For Si3N4 (P6_3/m), we want the biaxial strain in the (0001) plane at which its volume per atom equals 10.279 Å³ within 0.020 Å³. Runs with r2SCAN in the unnamed plane-wave code settle this. Only the settings -2.4, -1.6, -0.8 and 0 % were available for the calculations.

The first run, at 0 %, gives 10.397 Å³.

The value so far is too high. Since stretching a crystal usually gives it more volume, the next setting should lie on the side that corrects this, so we try −0.8 %, which gives 10.265 Å³. The result is within the tolerance, so the search is complete after two runs in total.